### Adjusting the biaxial strain in its plane to reach a required band gap of BiSbTe3 (single layer)

The aim is to find the biaxial strain in its plane that brings the band gap of BiSbTe3 (single layer) to 0.689 eV, with a tolerance of 0.020 eV. Runs were done with LDA in GPAW. Calculations can be carried out at 0, +0.8, +1.6 and +3.2 % only.

The first run, at +1.6 %, gives 0.613 eV.

As the result is too low and the direction is not yet clear from one point, +3.2 % was tried as well. This gives 0.451 eV.

A linear estimate from the last two runs puts the target at about +0.85 %. The closest setting available, +0.8 %, was used and gives 0.684 eV.

The target of 0.689 eV is thus met within tolerance, and the search stops here.